### Search over pressure for a target mean nearest-neighbour distance in NaLiTa2Ge2O10 (C2)

To find the pressure at which the mean nearest-neighbour distance of NaLiTa2Ge2O10 (C2) comes to 1.846 Å within 0.001 Å, we ran LDA calculations in SIESTA. Calculations could be set up at 0, 2, 4 and 8 GPa and at no other settings.

The first run, at 0 GPa, gave 1.852 Å. Because pressure usually brings the atoms closer together and the last result was too high, the next setting followed directly: 4 GPa. Its run gave 1.841 Å. A linear estimate from the last two runs gave about 2.2 GPa. At 2 GPa, the nearest available setting, the result was 1.846 Å. That result met the target of 1.846 Å, and no further runs were made.

For reference, all runs are given below in the order in which they were performed.

```
pressure (GPa)  mean nearest-neighbour distance (Å)
0                                             1.852
4                                             1.841
2                                             1.846
```